At which biaxial strain in the (0001) plane does the minimum direct gap of Y3Sc2Al2N7 (R3m) come to 0.91 eV, within 0.01 eV? I answered this with PBE calculations in Quantum ESPRESSO. The available settings are -1.5, -1, -0.5 and 0 %. No runs are possible between or beyond these values.

The search began at 0 %, with a result of 0.95 eV.

Starting from the extreme setting gave a result above the target, so there was only one direction left to go. I moved to -0.5 %, and the result was 0.91 eV. Since this lies within the tolerance, no further runs were needed. The search took two runs in total.